## Which of the films that contain lithium has the wanted ionisation energy

The question is which of these 11 films that contain lithium has an ionisation energy of 1.66 eV, within 0.10 eV. The ionisation energy is calculated with PBEsol in Quantum ESPRESSO 7.5, one candidate at a time. Here is the band gap of each candidate, taken from earlier calculations:

| candidate | crystal structure | film | band gap (eV) |
|---|---|---|---|
| Li5BrCl4(010) | Immm | 7.7 Å | 4.8 |
| LiZnN(110) | half-Heusler | 10.3 Å | 0.6 |
| LiYS2(11-20) | R-3m | 5.8 Å | 1.2 |
| Li2PdO2(010) | Immm | 3.8 Å | 1.4 |
| LiZnPS4(100) | I-4 | 5.7 Å | 2.7 |
| CaLi2SiO4(100) | I-42m | 5.0 Å | 3.6 |
| Na2Li8O5(111) | – | 13 Å, Na at the surface | 0.2 |
| LiYO2(010) | P2_1/c | 12.2 Å | 3.0 |
| CaLiN(010) | Pnma | 7.3 Å | 0.8 |
| BaLi4P2(110) | I4_1/amd | 8.2 Å | 0.2 |
| LiScTe2(11-20) | R3m | 4.6 Å | 1.7 |

Earlier results for films that contain lithium show that those with a larger band gap mostly have a higher ionisation energy. That guides the choice of the next candidate.

Starting with CaLi2SiO4(100), the calculated ionisation energy is 6.65 eV.

That is too high, so the next pick has a smaller band gap: Na2Li8O5(111), with 0.2 eV. It gives 1.66 eV.

This is close enough to 1.66 eV, and the search ends here after two runs.